# Dependence of the mean nearest-neighbour distance of Si3Ge5 (P3m1) on the share of Ge replaced by C

Which share of Ge replaced by C brings the mean nearest-neighbour distance of Si3Ge5 (P3m1) to 1.822 Å, within 0.030 Å, was established by successive SevenNet-0 calculations with SevenNet. Only the settings 0, 60, 80 and 100 % can be examined, as the runs are restricted to these values.

The value obtained at 60 %, the starting point, is 1.912 Å. This is too high, and a single run does not show in which direction to move, so a second calculation is made at 80 %. It gives 1.822 Å. That result falls within the tolerance, which brought the search to an end.